### The minimum direct gap across crystals of space group P-4m2 and the crystal closest to a target

The task: find, among 10 crystals of space group P-4m2, a crystal whose minimum direct gap is 1.380 eV within 0.070 eV. We run WC in GPAW, one candidate at a time. The crystal structures were relaxed beforehand with PBE, a different method from the one used here.

Here is the mean atomic mass of every candidate, which we know beforehand.

| candidate | mean atomic mass (u) |
|---|---|
| LuNbO4 | 55.31 |
| TaBiO4 | 75.65 |
| Al3Sb2As | 66.56 |
| Zn2SeS | 60.45 |
| KLiHfN2 | 50.51 |
| NbBiO4 | 60.98 |
| ZrTiO4 | 33.85 |
| KLiSnN2 | 38.55 |
| ScNbO4 | 33.64 |
| NbAlO4 | 30.65 |

In earlier results for crystals of space group P-4m2, the minimum direct gap was mostly smaller where the mean atomic mass was higher. This tells us which candidate to try next.

We start with Al3Sb2As: 0.675 eV. Too low, which points to a lower mean atomic mass. KLiHfN2, at 50.51 u, gives 2.531 eV. Fit a straight line to the last two results and the target falls at a mean atomic mass of roughly 60.46 u. We take Zn2SeS, with 60.45 u, and get 1.340 eV. That matches the target 1.380 eV within the tolerance, so this is the crystal we wanted.